Screening crystals that contain titanium for density

Exercise: which of 11 crystals that contain titanium has a density of 6.8 g/cm³, within 0.2 g/cm³? The density is calculated one candidate at a time with LDA in GPAW 26.7.0.

The table lists the known mean atomic mass of every candidate.

\begin{tabular}{lrr}
\hline
candidate & structure & mean atomic mass (u) \\
\hline
TiMo & CsCl type & 71.9 \\
TiAl5Co & P4/mmm & 34.5 \\
Ti2MnAl2FePd2 & P-4m2 & 59.2 \\
Zr2TiC3 & I4/mmm & 44.4 \\
HfTiO4 & I4\_1/a & 48.4 \\
HfTiB2 & P4/mmm & 62.0 \\
TiWO5 & I4mm & 44.5 \\
Sr2ZrTiO6 & Fm-3m & 41.0 \\
TiSnPb2O6 & P4/mmm & 67.7 \\
Ti4CoIr3Sb4 & P-43m & 109.5 \\
Sr2HfTiO6 & I4/m & 49.8 \\
\hline
\end{tabular}

Earlier results for crystals that contain titanium show that those with a higher mean atomic mass mostly have a higher density. This guides the choice of the next candidate.

We begin with HfTiB2 and obtain 8.3 g/cm³. The result exceeds the target. We therefore choose TiWO5, whose mean atomic mass is lower (44.5 u), and obtain 4.4 g/cm³. A linear estimate based on the last two runs points to a mean atomic mass of about 55.3 u. Ti2MnAl2FePd2, at 59.2 u, is the nearest remaining choice and gives 7.6 g/cm³. A straight line through the last two results puts the target at a mean atomic mass of about 55.5 u. Of the remaining candidates, Sr2HfTiO6 comes nearest (49.8 u). It gives 6.7 g/cm³. This crystal is the one sought, and the search ends.